## Search over the shear strain between [100] and [010] for a specified mean nearest-neighbour distance in Sc2AlInN4 (C2/m)

Target: a mean nearest-neighbour distance of 2.176 Å for Sc2AlInN4 (C2/m), within 0.002 Å. The setting varied is shear strain between [100] and [010], and each run is carried out with PBE in VASP 6.6.1. The permitted settings are fixed at 0, +1.5, +3 and +4.5 %, and no other values can be requested.

The search begins with a run at +4.5 %. The result is 2.143 Å. With the first run at the limit of the range giving too low a value, the remaining settings all lie on one side of it. Of these, +1.5 % is taken next. The result is 2.168 Å. Drawing a straight line through the two most recent points suggests about +0.5 %. The closest setting that can be used is 0 %, yielding 2.176 Å. That is within the tolerance of the target value, and no further runs are needed.